**Finding the strain along [11-20] under uniaxial stress at which MgTe (P6_3mc) reaches a target minimum direct gap**

The task is to tune the strain along [11-20] under uniaxial stress for MgTe (P6_3mc) until its minimum direct gap is 2.38 eV, give or take 0.01 eV. Each run is a PBEsol calculation in SIESTA. The setting is limited to a fixed set. It can take 0, +1, +2 and +3 %, and nothing in between.

At 0 %, the first run gives 2.42 eV. The first run used the setting at one end of the range, and its value came out too high. Only settings on one side remain, so +2 % is next. It gives 2.35 eV. The last two runs define a straight line. It meets the target at roughly +1.1 %. At +1 %, the nearest setting, we get 2.38 eV. That is close enough to 2.38 eV. We stop here.